**Finding a crystal with a given electronic permittivity among crystals of space group P-42_1m**

We search 11 crystals of space group P-42_1m for one with an electronic permittivity of 4.95, within 0.09. One candidate at a time is calculated with PBEsol in VASP.

Earlier calculations give the band gap of each candidate, as listed below.

```
candidate  band gap (eV)
MgS3               1.706
ZrHfO4             3.752
BeS3               1.811
HfSnO4             2.552
ZrGeO4             2.514
HfGeO4             2.513
CaBrCl             4.702
HfTiO4             2.330
MgTaNbO6           2.426
TiGeO4             1.444
HfSiO4             3.064
```

Among crystals of space group P-42_1m, a larger band gap mostly goes with a lower electronic permittivity, as earlier results show. We use this to choose among the candidates.

We start with HfSiO4, which gives 4.36. The value is short of the target, so a crystal with a smaller band gap comes next. For HfSnO4, with 2.552 eV, the result is 4.59. Linear estimate: a band gap of about 1.751 eV. Nearest candidate left: MgS3, with 1.706 eV. Result: 6.52. Linear estimate from the last two results: band gap about 2.394 eV. The nearest remaining candidate, MgTaNbO6 at 2.426 eV, gives 5.56. From the last two results, a straight line points to a band gap near 2.883 eV. ZrGeO4 is nearest among those left, with 2.514 eV, and gives 4.98. The result lies within the tolerance around the target, which makes this crystal the answer to the search.